Finding a target volume per atom for InPt3 (Cu3Au type) by varying the biaxial strain in the (111) plane

At which biaxial strain in the (111) plane does the volume per atom of InPt3 (Cu3Au type) reach 15.934 Å³, within 0.030 Å³? We answer this with calculations using LDA in VASP. Runs are available at -1.6, -0.8, 0, +0.8 and +1.6 % and at no other settings.

Our starting point is 0 %, which gives 15.677 Å³.
The result is too low, and stretching a crystal usually gives it more volume. Following that, we choose +0.8 % for the next run and obtain 15.807 Å³.
From a linear estimate through the last two runs we get about +1.58 %, so we run at the nearest available setting, +1.6 %. It gives 15.937 Å³.
That is within the tolerance, and no further runs are needed.